Here the task is to pick, out of 14 crystals of space group I-4m2 that contain sulfur, one whose formation energy is -0.67 eV/atom, within 0.04 eV/atom. Each candidate is run separately with PET-MAD-S 1.6 in UPET. Already known for every crystal is the mean atomic mass, given in the table below.

| candidate | mean atomic mass (u) |
|---|---|
| ScSnSbS4 | 59.1 |
| SnBiSbS4 | 82.5 |
| PbBi2Te2S2 | 134.9 |
| Mg5TeS4 | 37.7 |
| ScGaGeS4 | 45.1 |
| GaGeSbS4 | 56.1 |
| Zn3Be2Se4S | 56.2 |
| ScGeSbS4 | 52.5 |
| W4BS | 129.7 |
| RbCd2AsS | 83.5 |
| Zn4CdS5 | 53.4 |
| Zn5Se4S | 67.5 |
| In2CuAsS2 | 72.0 |
| Mg3Hg2S5 | 63.4 |

For crystals of space group I-4m2 that contain sulfur, earlier results suggest that a higher mean atomic mass usually comes with a higher formation energy, so the choice follows that trend.

A first run on Mg3Hg2S5 yields -1.09 eV/atom.

The value falls short, so the choice falls on SnBiSbS4, which has a higher mean atomic mass of 82.5 u. It gives -0.28 eV/atom.

Based on a straight line through the previous two results, a mean atomic mass of about 73.3 u should do it. That makes In2CuAsS2 (72.0 u) the best choice left, and it gives -0.54 eV/atom.

From a linear estimate, the target should be near a mean atomic mass of 66.8 u. Among the remaining crystals, Zn5Se4S (67.5 u) is closest and gives -0.90 eV/atom.

After four runs, I have to report no hit. The guiding rule, together with what the runs gave, puts the mean atomic mass of the wanted crystal between 67.5 u and 72.0 u, with -0.67 eV/atom as the aim. No candidate left untried falls there. Nearest was In2CuAsS2, with -0.54 eV/atom.